Adjusting biaxial strain in the (001) plane to reach a target minimum direct gap for Al2Ga2InAs5 (I-4m2)

Search over biaxial strain in the (001) plane for Al2Ga2InAs5 (I-4m2): the minimum direct gap should come to 1.086 eV within 0.009 eV. Calculations: r2SCAN+D3(BJ), VASP. Geometry relaxation was done separately, with PBEsol. The available settings are 0, +1, +2 and +3 %, and no runs can be made at other values.

Run 1 at 0 % yields 1.115 eV. With the first run at one end of the range and its value too high, there is only one direction left to search. +1 % comes next and yields 1.069 eV. Result of the search: no suitable setting. The neighbouring settings 0 % and +1 % give results on either side of 1.086 eV, both outside the tolerance. +1 % comes closest, with 1.069 eV. On a straight line between the two results, 1.086 eV is reached at about +0.6 %.